# Finding the strain along [001] under uniaxial stress that gives Fe3Co3Ni5Pt (Pm) a desired density

The question addressed here is at which strain along [001] under uniaxial stress the density of Fe3Co3Ni5Pt (Pm) reaches 10.156 g/cm³, within 0.005 g/cm³, and it is answered by EAM calculations in LAMMPS 22 Jul 2025. Calculations are available only at -2.4, -1.2, 0, +1.2 and +2.4 %, so the answer can be given only in terms of these settings.

The first setting tried is 0 %, which gives 10.213 g/cm³. The value obtained so far is too high, and since stretching a crystal usually lowers its density, the next run was placed at +2.4 %, which gave 10.159 g/cm³. With this value inside the tolerance, the search is complete, having taken two runs in total.